The task is to find the biaxial strain in the (0001) plane that puts the density of Ge2Sn (P-6m2) at 5.338 g/cm³, with a tolerance of 0.010 g/cm³. We calculate with PBE, using GPAW 26.7.0. The available settings are -1, 0, +1 and +2 %. There are no runs at any other setting.

We start at 0 %. That gives 5.243 g/cm³.

We know that stretching a crystal usually lowers its density. With the current value too low, that points to -1 %, and the run there gives 5.332 g/cm³.

That is close enough to 5.338 g/cm³, within the tolerance, so the search ends after two runs.